Among 8 crystals that contain sodium, the aim is to find a crystal with a minimum direct gap of 7.833 eV, within 0.090 eV. The calculations use LDA in GPAW 26.7.0 and treat one candidate at a time. Before these calculations, the structures were relaxed with HSE06. Each candidate's mean atomic mass is known beforehand and is shown in the following table.

```
candidate	mean atomic mass (u)
Na2BiSbO4 (C2)	55.1
Na2InH4ClO4 (P4/nmm)	22.0
Na3VTe4 (P-43m)	78.8
NaAlHg2S4 (I-42m)	72.4
Na2InH4BrO4 (P4/nmm)	25.7
NaBF4 (Cmcm)	18.3
Na2InH4O4F (P4/nmm)	20.7
Na2InH4IO4 (P4/nmm)	29.6
```

Since earlier results for crystals that contain sodium show that those with a higher mean atomic mass mostly have a smaller minimum direct gap, the mean atomic mass of each candidate offered a guide to where its minimum direct gap would lie.

1. Na2InH4ClO4 is calculated first. Its minimum direct gap is 3.309 eV.
2. With the value too low, a candidate with a lower mean atomic mass follows. NaBF4, whose mean atomic mass is 18.3 u, gives 7.800 eV.

With this, the search has found the crystal it was looking for after two runs.